We search 13 crystals of four elements for a minimum direct gap of 1.170 eV, allowing a tolerance of 0.080 eV. Each candidate is treated individually with SIESTA 5.4.2 at the LDA+U level. Structural relaxation preceded the present calculations and was carried out with PBEsol.

The candidates and their known mean atomic mass are listed as follows.

| candidate | structure | mean atomic mass (u) |
|---|---|---|
| Mg4GeSnO8 | P2/m | 29.8 |
| Sr2ZrTiO6 | Pmm2 | 41.0 |
| TiSnPb2O6 | P4/mmm | 67.7 |
| Li2TaAsO6 | R-3 | 36.6 |
| Al2AsPO8 | I-4 | 24.0 |
| LiAuRe2O8 | I-4 | 58.7 |
| HfSi2SnO8 | I-4m2 | 40.1 |
| NaInRe2O8 | I-4 | 53.2 |
| Li2TaSbO6 | R-3 | 41.3 |
| Mg2TiSnO6 | R3 | 31.1 |
| KAuRe2O8 | I-4 | 61.4 |
| NaAuRe2O8 | I-4 | 60.0 |
| CuAuRe2O8 | I-4 | 63.4 |

Within crystals of four elements, a higher mean atomic mass has mostly been found together with a smaller minimum direct gap in previous results, and this observation informs which candidate is examined next.

For the first candidate, NaInRe2O8, the calculation yields 2.007 eV. This result is too high, so a crystal with a higher mean atomic mass is chosen next: CuAuRe2O8, with a mean atomic mass of 63.4 u. It gives 1.192 eV. CuAuRe2O8 meets the target with 1.192 eV, after two runs.